### Tuning the volume per atom of Si5Ge3 (Cmm2) through the strain along [010] under uniaxial stress

To find the strain along [010] under uniaxial stress at which Si5Ge3 (Cmm2) attains a volume per atom of 20.997 Å³, within 0.020 Å³, we performed a series of r2SCAN calculations with VASP. Since runs are possible only at -1.6, -0.8, 0, +0.8 and +1.6 %, the answer is restricted to these values.

Starting at -1.6 %, we obtain 20.794 Å³. It is known that stretching a crystal usually gives it more volume. As the current result was too low, this pointed to 0 % as the next setting, and the run there gave 21.003 Å³. The result is thus within the tolerance, and the search concluded after two runs in total.